**Screening crystals that contain tin for a target mean nearest-neighbour distance**

The search covers 14 crystals that contain tin for a mean nearest-neighbour distance of 2.477 Å ± 0.030 Å. Each candidate is calculated separately with vdW-DF-cx in SIESTA.

Mean atomic mass is already known for each candidate:

| candidate | structure | mean atomic mass (u) |
|---|---|---|
| TiCo2Sn | Heusler | 71 |
| Na2HfSnO4 | Cm | 51 |
| Si2GeSn | P-4m2 | 62 |
| Sr2TiSnO6 | P4/mmm | 44 |
| WSnTe4 | P-6m2 | 135 |
| SnO | rock salt | 67 |
| NiCuSn8 | C222 | 107 |
| Sr2HfSnO6 | C2/m | 57 |
| HfSnO4 | I4_1/a | 60 |
| CuSn | NiAs type | 91 |
| HfSnO4 | R-3m | 60 |
| HfCd2SnO6 | C2/m | 62 |
| SnPbTeSe | P4/mmm | 133 |
| Sc2SnTe4 | R3m | 103 |

Among crystals that contain tin, a higher mean atomic mass has mostly gone with a larger mean nearest-neighbour distance in earlier results. The search uses this to choose candidates.

1. The search starts with CuSn: mean nearest-neighbour distance is 2.609 Å.
2. The value is too high. SnO, whose mean atomic mass is lower at 67 u, gives 2.547 Å.
3. Si2GeSn follows, chosen for its lower mean atomic mass of 62 u. Result: 2.495 Å.

The result lies within the tolerance, so the search stops at this crystal.